Finding a crystal with a wanted band gap among crystals of space group P3m1

The task is to pick from 8 crystals of space group P3m1 the one whose band gap is 2.137 eV, to within 0.090 eV. Each candidate in turn is calculated with HSE06, using VASP. The structures were relaxed beforehand with PBE.

The table gives the known mean atomic mass of each candidate.

\begin{tabular}{lr}
\hline
candidate & mean atomic mass (u) \\
\hline
BeCdTeSe & 82.00 \\
GaIn2SbAs2 & 95.16 \\
Al3As2P & 43.63 \\
ScAlGa2N4 & 33.43 \\
Mg2ZnCd3Se2S4 & 61.45 \\
CdHg2S3 & 101.63 \\
SiGe5Sn2 & 78.58 \\
Al3Ga3SbP5 & 47.23 \\
\hline
\end{tabular}

Earlier results for crystals of space group P3m1 link the two properties: a higher mean atomic mass usually means a smaller band gap. We use this to choose.

We start with Al3Ga3SbP5, which gives 0.446 eV. Since the value is too low, the next candidate has a lower mean atomic mass. That is ScAlGa2N4, with 33.43 u. Its result is 3.549 eV. With a straight line through the last two results, we expect the target near a mean atomic mass of 39.71 u. We take Al3As2P (43.63 u) and get 2.102 eV. The target was 2.137 eV, and this crystal meets it. We stop after three runs.